## Adjusting strain along [100] under uniaxial stress to reach a target minimum direct gap in Al2GaAs3 (Imm2)

This search looks for the strain along [100] under uniaxial stress that brings the minimum direct gap of Al2GaAs3 (Imm2) to 1.218 eV within 0.006 eV. All runs use PBEsol in GPAW. The available settings are -3.6, -2.4, -1.2 and 0 %, and runs at settings in between are not possible.

A first run at 0 % comes out at 1.346 eV. Starting from an end setting gave a result that is too high. The search therefore proceeds in the one direction left open, to -2.4 %, where the result is 1.285 eV. The last change moved toward the target without reaching it, and -3.6 %, further on, gives 1.222 eV. This lies within the tolerance, so the search ends here.